At what strain along [1-100] under uniaxial stress does the volume per atom of Sc3InN4 (R-3m) reach 11.906 Å³, within 0.010 Å³? Calculations with PBE in VASP 6.6.1 are used to answer this. The available settings are limited to -1.5, -0.75, 0, +0.75 and +1.5 %.

The search begins at −0.75 %, with a result of 11.858 Å³.

The value so far is too low. Since stretching a crystal usually gives it more volume, the next setting is 0 %, which gives 11.909 Å³.

The target value 11.906 Å³ is reached within the tolerance, which ends the search.